What thickness of a film with (11-20) faces gives In2SbP (P3m1) the wanted minimum direct gap

Question: at which thickness of a film with (11-20) faces does the minimum direct gap of In2SbP (P3m1) reach 0.7 eV, within 0.1 eV? I answer it with r2SCAN calculations in the unnamed code. Before these calculations I had relaxed all crystal structures with PBE. The settings available to me are 4.4, 8.9, 13.3 and 17.8 Å, and no others.

First run at 4.4 Å: 1.9 eV. My first run was at one end of the range of settings, and its value came out too high. That leaves only settings on one side, so I ran 13.3 Å next. It gives 0.7 eV. The result matches the target of 0.7 eV closely enough, so I end the search.